**Which strain along [0001] under uniaxial stress gives ZnCO3 (R-3c) the wanted density**

Calculations with PBEsol in VASP determine at which strain along [0001] under uniaxial stress the density of ZnCO3 (R-3c) reaches 4.54 g/cm³, to within 0.01 g/cm³. Only the settings -3.6, -2.4, -1.2 and 0 % can be computed.

Run one, at 0 %: 4.45 g/cm³. So far the result is too low. Because stretching a crystal usually lowers its density, the search moves to -2.4 %. The result there is 4.51 g/cm³.

A straight line through the last two runs reaches the target at about -3.6 %. The nearest available setting, -3.6 %, gives 4.55 g/cm³. This matches the target within the tolerance. The search ends here, after three runs.

The table gives every run from this text, in order of execution.

```
strain (%)  density (g/cm³)
0                      4.45
-2.4                   4.51
-3.6                   4.55
```